# Search for a target basal-plane lattice thermal conductivity at 300 K among crystals of space group P3m1

Using PET-MAD-S 1.6 in UPET, the basal-plane lattice thermal conductivity at 300 K is calculated for candidates from a set of 11 crystals of space group P3m1, one after another, until one reaches 43.96 W/(m K) within 3.00 W/(m K). The table lists each candidate together with its mean atomic mass, which is already known.

```
candidate,mean atomic mass (u)
Zn3Cd3Se2S4,68.30
In6SbAs3P2,91.45
B3SbAsP,43.35
GaIn5Sb6,114.53
Mg2TeSe,63.80
Ga6SbAs3P2,68.90
HfSiC2,57.65
GaInSbAs,95.31
AlInAsP,61.92
Al6SbAs3P2,47.53
Zn8SO7,41.69
```

For crystals of space group P3m1, earlier results show a general trend: where the mean atomic mass is higher, the basal-plane lattice thermal conductivity at 300 K is mostly lower. This trend guides the choice.

Starting with GaIn5Sb6, the search obtains a basal-plane lattice thermal conductivity at 300 K of 10.13 W/(m K). The result lies below the target, so the search turns to GaInSbAs, whose mean atomic mass of 95.31 u is lower. Its calculated value is 10.30 W/(m K). Because the last result is too low, the search moves to a crystal with a lower mean atomic mass, namely Ga6SbAs3P2 (68.90 u). The result is 24.47 W/(m K). This is too low, so the next candidate should have a lower mean atomic mass: AlInAsP, with 61.92 u. It gives 38.30 W/(m K). From the last two results, a linear estimate puts the target at a mean atomic mass of about 59.06 u. The best match among the remaining candidates is HfSiC2, with 57.65 u. It gives 75.49 W/(m K). The interval from 57.65 u to 61.92 u is where, according to the results and the guiding rule, the mean atomic mass of the wanted crystal should lie. None of the candidates not yet computed falls inside it, and the search therefore ended without a result. Its closest approach was AlInAsP, at 38.30 W/(m K).